Out of 14 crystals of space group C2/m, we want the one with a density of 10.642 g/cm³, within 0.300 g/cm³. Candidates are calculated in turn with SevenNet-0, using SevenNet. Here is the mean atomic mass of every candidate, which we know beforehand.

<table>
<tr><th>candidate</th><th>mean atomic mass (u)</th></tr>
<tr><td>Si3SnO8</td><td>27.6</td></tr>
<tr><td>LaInCu2O4</td><td>55.6</td></tr>
<tr><td>Na2ZnSnO4</td><td>36.8</td></tr>
<tr><td>Bi4PClO4</td><td>96.6</td></tr>
<tr><td>YScSi2O7</td><td>27.5</td></tr>
<tr><td>Sc2Ge2O7</td><td>31.6</td></tr>
<tr><td>HfTa2Nb4N7</td><td>72.1</td></tr>
<tr><td>ZrHf3Ti2N6</td><td>67.2</td></tr>
<tr><td>Hf2TiNbO8</td><td>52.1</td></tr>
<tr><td>CuAu3Sn4</td><td>141.2</td></tr>
<tr><td>SrYbMg4Bi4</td><td>119.4</td></tr>
<tr><td>HfSi3O8</td><td>32.6</td></tr>
<tr><td>Bi4PIO4</td><td>105.8</td></tr>
<tr><td>Bi4PBrO4</td><td>101.1</td></tr>
</table>

Earlier results for crystals of space group C2/m show that those with a higher mean atomic mass mostly have a higher density. We use this to choose the next candidate.

1. We start with Sc2Ge2O7: 4.070 g/cm³.
2. Too low. We move to a higher mean atomic mass and take CuAu3Sn4, with 141.2 u, which gives 10.344 g/cm³.

This is the crystal we were after, found after two runs.